### Searching crystals of the CsCl type for a target mean nearest-neighbour distance

The question here is which of the 14 crystals of the CsCl type comes to a mean nearest-neighbour distance of 2.420 Å, to within 0.050 Å. Calculations are done one candidate at a time, with MS2 in VASP 6.6.1. The mean atomic mass of each candidate is already known and is listed below.

<table>
<tr><th>candidate</th><th>mean atomic mass (u)</th></tr>
<tr><td>TaRu</td><td>141.0</td></tr>
<tr><td>MgPd</td><td>65.4</td></tr>
<tr><td>CoSi</td><td>43.5</td></tr>
<tr><td>KI</td><td>83.0</td></tr>
<tr><td>BeNi</td><td>33.9</td></tr>
<tr><td>TiCu</td><td>55.7</td></tr>
<tr><td>TaMo</td><td>138.4</td></tr>
<tr><td>OsSi</td><td>109.2</td></tr>
<tr><td>TiAg</td><td>77.9</td></tr>
<tr><td>YZn</td><td>77.1</td></tr>
<tr><td>MnSi</td><td>41.5</td></tr>
<tr><td>AlIr</td><td>109.6</td></tr>
<tr><td>AlPt</td><td>111.0</td></tr>
<tr><td>CsAu</td><td>164.9</td></tr>
</table>

Among crystals of the CsCl type, a higher mean atomic mass has mostly gone with a larger mean nearest-neighbour distance in earlier results. The search used this as a guide.

First candidate: AlPt, 2.646 Å. Too high. Moving to a lower mean atomic mass, the search takes KI, at 83.0 u, which returns 3.716 Å. KI did not follow the expected tendency and moved away from the target, so mean atomic mass is only a partial guide. Further candidates follow. With the result too high, the next choice is BeNi, which has a lower mean atomic mass (33.9 u). The calculation gives 2.233 Å. Draw a straight line through the last two results. It reaches the target near a mean atomic mass of 40.1 u. The closest remaining candidate is MnSi (41.5 u), and it gives 2.394 Å. The result lies within the tolerance, which makes this the crystal being looked for.